Dependence of the density of Ga3SbAs2 (P3m1) on biaxial strain in the (0001) plane

The target is a density of 5.187 g/cm³ ± 0.020 g/cm³ for Ga3SbAs2 (P3m1). The biaxial strain in the (0001) plane is varied, and each setting is evaluated with PET-MAD-S 1.6 in UPET. Of all conceivable settings, runs are possible only at -2, -1, 0, +1 and +2 %.

The search was started at 0 %, where a value of 5.363 g/cm³ was obtained. It is known that stretching a crystal usually lowers its density. Because the current value is too high, +1 % was chosen next, and it yielded 5.280 g/cm³.

A straight line through the last two runs reaches the target at about +2.1 %. The nearest available setting, +2 %, gave 5.199 g/cm³. With this result inside the tolerance, the search was concluded after three runs.